## Finding the pressure at which NbAlO4 (P-4m2) attains a chosen lattice parameter c

At what pressure does NbAlO4 (P-4m2) reach a lattice parameter c of 4.9634 Å, within 0.0200 Å? I addressed this with a series of PBEsol calculations in GPAW. Calculations can be carried out only at the following settings: 0, 5, 10 and 20 GPa.

My first run used 20 GPa and gave a value of 4.9117 Å.

Given that pressure usually shortens the lattice parameters, and that the value so far was too low, the appropriate next setting was 10 GPa. At this setting I found 5.0039 Å. Neither 10 GPa nor 20 GPa brought the result within the tolerance, although these adjacent settings bracket the target of 4.9634 Å. The best of the two is 10 GPa, at 5.0039 Å. By linear interpolation, the target would be met at approximately 14.4 GPa.